This entry records a search for the thickness of a film with (100) faces at which NiSi (Pmmn) attains a work function of 4.736 eV to within 0.010 eV, using r2SCAN in VASP 6.6.1. Atomic positions and cells were taken from a prior relaxation with PBEsol. Calculations for this entry are available only at 5.9, 7.4, 8.9 and 10.4 Å.

At 8.9 Å, the starting point, the calculation yields 4.843 eV. The value lies above the target. With only one point it is unclear in which direction to move, so the next run is at 10.4 Å. It gives 4.739 eV. The value is close enough to the target of 4.736 eV, which ends the search after two runs.